Search over 9 crystals of four elements for a minimum direct gap of 0.84 eV, to within 0.20 eV. Calculations: mBJ in VASP, one crystal at a time. Structures were relaxed beforehand with r2SCAN.

The mean atomic mass of each candidate is already known:

| candidate | structure | mean atomic mass (u) |
|---|---|---|
| AlGaInSb3 | P3m1 | 96.13 |
| NbPb2BiO6 | Amm2 | 81.23 |
| BaHfAl2O6 | P4/mmm | 46.58 |
| SrCaZr2O6 | P4/mmm | 40.61 |
| CdCu2SiTe4 | I-42m | 97.25 |
| Zr2HfSnO8 | C222 | 50.64 |
| BaTiAl2O6 | R32 | 33.52 |
| K2GePbO4 | C2 | 52.75 |
| ZrSnPb2O6 | I4/m | 72.03 |

Earlier results for crystals of four elements show that those with a higher mean atomic mass mostly have a smaller minimum direct gap. Used this to choose the next candidate. The first crystal calculated is K2GePbO4, giving 4.31 eV. Since the last result is too high, tried CdCu2SiTe4 (a higher mean atomic mass, 97.25 u) and got 0.96 eV. This is the crystal sought (target 0.84 eV). Search stopped after two runs.